Here the task is to tune the biaxial strain in its plane until the band gap of WS2 (single layer) is 1.67 eV, within 0.04 eV. The runs are done with GFN1-xTB in tblite. In this exercise, calculations are limited to -2, -1, 0, +1 and +2 %.

The first run, at 0 %, gives 2.16 eV.

This value is above the target. With only one point, the direction is not yet clear, so we try +2 % next and get 1.68 eV. That is close enough to the target of 1.67 eV, and we stop after two runs.